Calculations with PBE in SIESTA 5.4.2 were used to establish the share of Ti replaced by Hf at which Ti3NbO8 (C2/m) attained a density of 8.25 g/cm³, with a tolerance of 0.20 g/cm³. The grid of settings comprised 0, 33.3, 66.7 and 100 % only.

At 33.3 %, the initial calculation yielded 5.92 g/cm³. A second run was needed to determine the direction, because the value was too low. At 66.7 % it gave 7.15 g/cm³. The straight line through the previous two runs crossed the target at about 97 %. At 100 %, the setting nearest to this, the value was 8.30 g/cm³. The result met the target of 8.25 g/cm³ within the tolerance, so no further runs were made.